Screening films with (11-20) faces by ionisation energy

We are looking among 12 films with (11-20) faces for one with an ionisation energy of 5.264 eV, give or take 0.050 eV. Candidates are calculated one by one with PBE+D3 in SIESTA. The crystal structures had been relaxed beforehand with PBEsol.

For each candidate, the band gap from earlier calculations is listed below.

| candidate | crystal structure | film | band gap (eV) |
|---|---|---|---|
| In5BiSb4(11-20) | R3m | 4.6 Å | 1.1 |
| ZnCd3Se2S2(11-20) | R3m | 8.2 Å | 1.9 |
| MgZn2CdO4(11-20) | P3m1 | 6.6 Å | 1.6 |
| LaAlO3(11-20) | R-3c | 8.0 Å | 3.9 |
| Zn2TeSe(11-20) | R3m | 6.2 Å | 2.0 |
| Mg2Cd2HgS5(11-20) | R3m | 8.2 Å | 2.1 |
| MgGeN2(11-20) | P3m1 | 8.0 Å | 0.8 |
| ZnHgTeSe(11-20) | P3m1 | 6.5 Å | 1.7 |
| AlBN2(11-20) | R3m | 8.5 Å | 2.4 |
| GaAlAs2(11-20) | P3m1 | 8.0 Å | 1.5 |
| AlInCdO4(11-20) | R3m | 5.0 Å | 1.0 |
| ZnHgO2(11-20) | P3m1 | 5.0 Å | 1.6 |

Within films with (11-20) faces, the ionisation energy is mostly higher when the band gap is larger, based on earlier results. We lean on that here.

1. For the first candidate, Mg2Cd2HgS5(11-20), the ionisation energy is 5.848 eV.
2. Above target, so on to In5BiSb4(11-20), where the band gap is smaller (1.1 eV). It gives 4.555 eV.
3. Too low. Next is Zn2TeSe(11-20), whose band gap is larger at 2.0 eV, and it gives 5.305 eV.

So this is the one, and the search ends here.